The question was which of 12 crystals of two elements had a maximum zone-centre phonon frequency without LO shift of 589 cm⁻¹, within 20 cm⁻¹. It was answered by CHGNet 0.3.0 calculations in the chgnet package, one candidate after another.

Each candidate's mean atomic mass was known beforehand, as listed here.

```
candidate    structure  mean atomic mass (u)
PbTe         NiAs type                167.40
Si3C               R3m                 24.07
MnNi            P4/mmm                 56.82
TaAu            P4/mmm                188.96
TaSi2             Fddd                 79.04
CoSn         NiAs type                 88.82
Ta2O5             Cmmm                 63.13
MnAu2           I4/mmm                149.63
NbGe       zinc blende                 82.77
Fe2Si            P-3m1                 46.59
NiW             P4/mmm                121.27
HfO2          P4_2/nmc                 70.16
```

The choice of the next candidate was guided by earlier results for crystals of two elements: in these, a higher mean atomic mass was mostly found together with a lower maximum zone-centre phonon frequency without LO shift.

First, HfO2 was calculated, giving 654 cm⁻¹. The result was above the target, and the next candidate was chosen with a higher mean atomic mass. This was NbGe (82.77 u), which gave 211 cm⁻¹. A straight line through the last two results put the target at a mean atomic mass of about 72.01 u. Of the crystals left, TaSi2 came nearest (79.04 u), and it gave 295 cm⁻¹. The search ended without a match. Based on the results obtained and the rule that guided the search, the wanted crystal was expected to have a mean atomic mass between 70.16 u and 79.04 u, but none of the untried candidates fell in that range. The closest result was that of HfO2, at 654 cm⁻¹.